This report tracks a search among 13 crystals with the spinel structure for a mean nearest-neighbour distance of 2.34 Å within 0.02 Å, using SevenNet-0 in SevenNet 0.13.0, one candidate per run.

Known mean atomic masses of the candidates:

```
candidate  mean atomic mass (u)
In2FeO4                   49.93
Ni2CuO4                   34.99
Ti2CuS4                   41.07
Ga2CuO4                   38.14
In2CuO4                   51.03
Cr2CuO4                   33.08
MgCr2O4                   27.47
Al2CdS4                   42.09
Cr2CdS4                   49.23
MgNi2O4                   29.38
CuIr2S4                   82.32
Cr2FeS4                   41.15
Al2CuO4                   25.93
```

Earlier results for crystals with the spinel structure show that those with a higher mean atomic mass mostly have a larger mean nearest-neighbour distance. This guides the choice. We start with Ga2CuO4. Its mean nearest-neighbour distance comes out as 2.01 Å. Below target. The next candidate, In2CuO4, has a higher mean atomic mass of 51.03 u and gives 2.09 Å. This is too low, so next is a crystal with a higher mean atomic mass: CuIr2S4, with 82.32 u. It gives 2.35 Å. This crystal is therefore the one looked for. Search complete after three runs.